Using PBEsol in the unnamed plane-wave code, we will calculate the effective hole mass of 11 crystals that contain aluminium one by one until we find one at 1.1 mₑ, allowing a deviation of 0.1 mₑ. Here is the minimum direct gap of every candidate, taken from earlier calculations:

```
candidate	structure	minimum direct gap (eV)
AlCdNO	Pmc2_1	1.5
Al2InSb2As	Cm	0.5
TaAlPb2O6	Fm-3m	2.6
Al2GaN3	P6_3mc	3.1
Lu2ScAlO6	P-6m2	2.9
AlGaIn2O6	Cm	1.5
Sc2Al2InN5	R3m	1.6
AlHO2	Pa-3	5.4
Al3InSb2As2	C2	1.0
Al4CdAs4Te	R3m	0.7
Ba3AlAs3	Cmce	0.6
```

Among crystals that contain aluminium, those with a larger minimum direct gap have mostly shown a larger effective hole mass in earlier results. That rule guides the choice here.

Starting with Al2GaN3, the calculation yields 0.8 mₑ. This is too low, so a crystal with a larger minimum direct gap is taken next: AlHO2, with 5.4 eV. It gives 1.1 mₑ. This is the crystal we were looking for, so the search is finished.